Using PBEsol in VASP, we search for the share of W replaced by Cr at which the maximum atomic spin moment of TaWN2 (P-6m2) equals 2.3 μB within 0.1 μB. Runs are possible only at 25, 50, 75 and 100 %.

The first run, at 50 %, gives 1.6 μB.

This falls short of the target. To learn the direction, we run at 75 % and get 1.0 μB.

A straight line through the last two results meets the target at about 21 %, so we run at the nearest available setting, 25 %, and get 2.3 μB.

This is close enough to the target, and the search ends after three runs.